Here I determine the thickness of a film with (10-10) faces at which MgAl (R-3m) reaches a work function of 3.917 eV, within 0.004 eV, by calculation with PBE in VASP 6.6.1. Only the following settings can be computed: 3.5, 4.4, 5.3 and 6.2 Å.

At 3.5 Å I obtain 3.762 eV. Starting from the extreme setting gave a value that is too low, so I move inward to 5.3 Å. The result is 3.916 eV. The result lies within the tolerance, and I end the search.